### Tuning the density of states near the Fermi level of PtIr7 (Cmmm) through the biaxial strain in the (010) plane

The aim of this part is to find the biaxial strain in the (010) plane at which the density of states near the Fermi level of PtIr7 (Cmmm) reaches 0.934 states/eV per atom, to within 0.008 states/eV per atom, using r2SCAN calculations in VASP. Only the settings -2.4, -1.2, 0, +1.2 and +2.4 % were available for the runs.

A first run was made at +2.4 % and gave 1.060 states/eV per atom. Run one used an end setting and came out too high. That leaves settings on one side only. Next is +1.2 %, which gives 1.010 states/eV per atom.

The last step went in the right direction but not far enough, so the next run was made further on at 0 %, which gives 0.966 states/eV per atom. From a linear estimate based on the last two runs, the target should be reached at about -0.9 %. Running at the nearest available setting, -1.2 %, gives 0.929 states/eV per atom. Since this result lies within the tolerance, the search was complete after four runs.